### Pressure and the lattice parameter c of TaReSe4 (P-6m2)

Target: a lattice parameter c of 12.20 Å ± 0.01 Å for TaReSe4 (P-6m2). Setting varied: pressure. Method: PBE+D3(BJ) in GPAW 26.7.0. Runs are available only at 0, 0.5, 1 and 1.5 GPa.

A first calculation at 0 GPa yields 12.26 Å. The current value is too high, and pressure usually shortens the lattice parameters. This points to 0.5 GPa as the next setting. It gives 12.20 Å. The search is complete after two runs, since this value is within the tolerance.